## Finding the thickness of a hydrogen-capped film with (110) faces that gives SiC (zinc blende) the wanted ionisation energy

We look for the thickness of a hydrogen-capped film with (110) faces that gives SiC (zinc blende) an ionisation energy of 5.089 eV, within 0.005 eV, using PBE calculations in GPAW. For this exercise, the available settings are limited to 6.2, 9.3, 12.4 and 15.5 Å.

A first calculation at 15.5 Å yields 5.054 eV.

Since the starting setting was an extreme one and its result came out too low, the search can only move in one direction. Trying 12.4 Å gives 5.064 eV.

Right direction, but not far enough yet. A run at 6.2 Å gives 5.156 eV.

Since the results at 6.2 Å and 12.4 Å lie on either side of the target, 9.3 Å is tried next and gives 5.087 eV.

Since this is within the tolerance, no further runs are needed. In total the search took four runs.